Dependence of the volume per atom of Cu4AgAs3S4 (Pm) on biaxial strain in the (001) plane

The search determines the biaxial strain in the (001) plane at which the volume per atom of Cu4AgAs3S4 (Pm) reaches 20.503 Å³ to within 0.030 Å³, using PBE calculations in GPAW. Values exist only at -1.5, -0.75, 0, +0.75 and +1.5 %, with no intermediate settings.

At 0 % the result is 20.225 Å³. It is known that stretching a crystal usually gives it more volume. As the value obtained so far is too low, +0.75 % is chosen next and yields 20.373 Å³. A straight line through the last two runs reaches the target at about +1.41 %, and the nearest available setting, +1.5 %, gives 20.517 Å³. This is within the tolerance of the target, and the search ends.